At which share of S replaced by Se does the longitudinal speed of sound of CaS (rock salt) come to 5.0 km/s, within 0.1 km/s? The question was answered with PBEsol calculations carried out in Quantum ESPRESSO 7.5. Runs are available at 0, 25, 50, 75 and 100 % and at no other settings, which means the setting in question can only be one of these.

The first run, at 75 %, gives 5.4 km/s.

Since the value is too high and one run cannot indicate the direction, a second calculation is carried out at 100 %, with a result of 5.0 km/s.

Since the value is within the tolerance, the search ends at this run, having used two runs in total.